Problem: which of 12 crystals of space group Cm has a volume per atom of 20.690 Å³, to within 0.600 Å³? We calculate the volume per atom with r2SCAN in VASP 6.6.1, one candidate at a time.

As a guide we use the mean atomic mass, known for all candidates and listed below.

```
candidate    mean atomic mass (u)
AlGa3InAs4P                    68
Ge7Sn3Pb2                     107
Sc5AlInN7                      33
ZnHg5Te3Se3                   141
HfTiTa2Si8                     68
Zn4TeSe2S                      72
TaNbP2                         84
Al6Sb5As                       70
Al5Ga3Sb8                      82
Pb6TeSe3S2                    139
Si3Pb5C2                      114
Zn2PbTe2Se                    112
```

For crystals of space group Cm, earlier results suggest a simple rule: a higher mean atomic mass usually means a larger volume per atom. We let this rule steer the search. Our first candidate, Pb6TeSe3S2, gives 30.552 Å³. That is too high, so the next candidate has a lower mean atomic mass: TaNbP2, with 84 u. It gives 15.846 Å³. Drawing a straight line through the last two results, we expect the target at a mean atomic mass of roughly 102 u. We take Ge7Sn3Pb2 (107 u) and obtain 28.726 Å³. The search ends here without a match. From the results so far and the rule we used to guide the search, the crystal we want should have a mean atomic mass between 84 u and 107 u, but none of the untried candidates falls in that range. The closest result was that of TaNbP2, at 15.846 Å³.